Candidates from 11 crystals that contain aluminium are calculated one by one with r2SCAN in VASP until one has an effective electron mass of 0.096 mₑ within 0.020 mₑ. Structural relaxation was carried out beforehand with PBEsol. From earlier calculations, the candidates have the following minimum direct gaps.

| candidate | minimum direct gap (eV) |
|---|---|
| ScAlN2 (P2/m) | 1.07 |
| AlGa4In2Sb7 (Imm2) | 0.44 |
| ZrZnAl2N4 (Pm) | 2.97 |
| Al2GaBN4 (Pm) | 4.21 |
| AlIn2SbAs2 (Imm2) | 0.45 |
| AlGa2Sb2As (P3m1) | 0.64 |
| Al4GaP5 (R3m) | 2.61 |
| Lu2ScAlO6 (I4/m) | 4.16 |
| YAlInN3 (P3m1) | 2.46 |
| AlBN2 (R3m) | 4.54 |
| Zn2Al2CdO6 (R3m) | 1.04 |

For crystals that contain aluminium, earlier results indicate that the effective electron mass is mostly larger where the minimum direct gap is larger. This guides the choice.

The search begins with ScAlN2, with an effective electron mass of 0.355 mₑ. Since the result is too high, we turn to a smaller minimum direct gap and take AlGa4In2Sb7 (0.44 eV). It gives 0.030 mₑ. A straight line through the last two points gives a minimum direct gap of about 0.57 eV. We take AlGa2Sb2As, whose minimum direct gap of 0.64 eV is nearest among those left, and obtain 0.100 mₑ. This result is within tolerance of the target, so this is the crystal sought.